Screening crystals of space group Amm2 by longitudinal speed of sound

Calculations with PET-OMAD-S in UPET 0.3.1 are run on one candidate at a time to find which of 15 crystals of space group Amm2 has a longitudinal speed of sound of 5.7 km/s, within 0.2 km/s. Each candidate's mean atomic mass was already known, and these values are collected below.

| candidate | mean atomic mass (u) |
|---|---|
| Ca2GaPb | 89.27 |
| Mo2Si3Ge | 58.13 |
| WGeO5 | 48.07 |
| Al2In2SbAs2P | 73.27 |
| ZrHf3CN3 | 85.09 |
| RbBC7 | 20.04 |
| Nb6BC3 | 60.43 |
| Zr2GaBi | 115.29 |
| Lu3InPt3Sn2 | 162.49 |
| CaHfPt2 | 152.18 |
| GePb4C3 | 117.18 |
| Ba2GeSn5 | 117.60 |
| Ta3Nb2N5 | 79.87 |
| SrHfPt2 | 164.07 |
| Zr5HfAl2N2 | 71.66 |

Earlier results for crystals of space group Amm2 show that those with a higher mean atomic mass mostly have a lower longitudinal speed of sound, and this guided the choice of candidates.

A first calculation, for Nb6BC3, returns 7.2 km/s.

To bring the value down, the search turns to Ca2GaPb, which has a higher mean atomic mass of 89.27 u. Its result is 3.6 km/s.

According to a linear estimate based on the last two results, a mean atomic mass of about 72.45 u should meet the target. Of the remaining candidates, Zr5HfAl2N2 lies closest at 71.66 u, and the calculation returns 5.7 km/s.

That result matches the target of 5.7 km/s, so this crystal is the one that was sought.